This section describes how I searched 11 crystals that contain silicon for a Young's modulus of 161.85 GPa (within 6.00 GPa), computing the Young's modulus for each candidate in turn with optB88-vdW in CP2K 2026.2. The volume per atom of each candidate is known from earlier calculations and is listed below.

<table>
<tr><th>candidate</th><th>volume per atom (Å³)</th></tr>
<tr><td>SiGe (P-6m2)</td><td>22.1</td></tr>
<tr><td>Si7Ge4Sn3 (Cm)</td><td>24.6</td></tr>
<tr><td>SiS2 (CdI2 type)</td><td>18.4</td></tr>
<tr><td>Si2Ge3Sn (Imm2)</td><td>24.5</td></tr>
<tr><td>Si11Ge (Pmm2)</td><td>20.7</td></tr>
<tr><td>ZnSiN2 (P3m1)</td><td>10.8</td></tr>
<tr><td>CoSi2 (fluorite)</td><td>12.9</td></tr>
<tr><td>SiC (zinc blende)</td><td>10.5</td></tr>
<tr><td>RuSi (CsCl type)</td><td>12.9</td></tr>
<tr><td>SiGe (wurtzite)</td><td>22.2</td></tr>
<tr><td>SiSn (zinc blende)</td><td>28.4</td></tr>
</table>

To choose among the candidates, I relied on earlier results for crystals that contain silicon: in these, the Young's modulus is mostly lower where the volume per atom is larger. For the first candidate, Si11Ge, the calculation gives 153.07 GPa. The value is below the target. Moving to a smaller volume per atom, I calculated SiS2, whose volume per atom is 18.4 Å³, and found 80.24 GPa. The result for SiS2 moved away from the target, contrary to the rule of thumb, so the volume per atom is clearly not the only factor. I continued the search from here. To raise the result, I turned to CoSi2, which has a smaller volume per atom of 12.9 Å³. Its result is 158.95 GPa. With this result, the crystal meets the target value 161.85 GPa, and no further candidates were needed.